For V (bcc), the share of V replaced by Cr is to be found at which the mean nearest-neighbour distance equals 2.43 Å to within 0.01 Å. The question is answered by calculations with PET-OMAD-S, using UPET. No settings other than 0, 25, 50, 75 and 100 % were considered in the calculations.

First, a run at 75 % is performed, giving 2.46 Å.

This is too high, and the direction cannot be told from one run, so a second run is made at 100 %, giving 2.43 Å.

The deviation from the target is within the tolerance. The search was therefore closed.